11 crystals of space group C2/m are candidates. Target density: 3.693 g/cm³, within 0.300 g/cm³. Each is calculated in turn with PBE in the unnamed code.

Mean atomic mass, already known, for each candidate:

```
candidate     mean atomic mass (u)
Ni2Mo3                        81.0
Li3Al2GaO6                    20.0
Si3GeO8                       23.7
Al4Cu3                        42.7
In2PdPt                      132.8
Si3Ge2                        45.9
Mg4Zn3O7                      29.0
Na3LiH8Cl4O4                  14.5
TiNb2Al8                      40.9
Ni2AgAu                      105.6
Ca4TaPS8                      44.9
```

For crystals of space group C2/m, earlier results link a higher mean atomic mass mostly to a higher density, which guides the next choice.

1. Start with Ca4TaPS8. Its density is 3.255 g/cm³.
2. The result is too low, so Si3Ge2 follows, its mean atomic mass higher at 45.9 u. Result 3.522 g/cm³.

This is the crystal sought, found after two runs.